This report tracks a search among 8 films with (110) faces for a band gap of 5.70 eV within 0.20 eV, using HSE06 in the unnamed code, one candidate per run.

For each candidate, the mean nearest-neighbour distance from earlier calculations is listed below.

| candidate | crystal structure | film | mean nearest-neighbour distance (Å) |
|---|---|---|---|
| HfCu2Se3(110) | C2/m | 11.2 Å | 2.413 |
| La2SeNF(110) | C2/m | 11.4 Å | 2.455 |
| CdSiP2(110) | I-42d | 18.0 Å | 2.312 |
| ZrO2(110) | P2_1/c | 10.9 Å | 2.036 |
| HfO2(110) | Pca2_1 | 3.6 Å | 1.976 |
| Cu2SiS3(110) | Cmc2_1 | 10.9 Å | 2.152 |
| YTaO4(110) | C2/c | 4.7 Å | 1.928 |
| Ba4P2O(110) | Cmce | 16.2 Å | 2.810 |

Earlier results show that for films with (110) faces the mean nearest-neighbour distance and the band gap mostly move in opposite directions: a larger mean nearest-neighbour distance, a smaller band gap. The choice follows this rule.

La2SeNF(110) comes first and gives 2.96 eV.

Too low. We move to a smaller mean nearest-neighbour distance and take ZrO2(110) (2.036 Å), which gives 5.30 eV.

A straight line through the last two results puts the target at a mean nearest-neighbour distance of about 1.964 Å. Of the remaining candidates, HfO2(110) comes nearest (1.976 Å) and gives 5.63 eV.

The target of 5.70 eV is met, and the search ends with this crystal.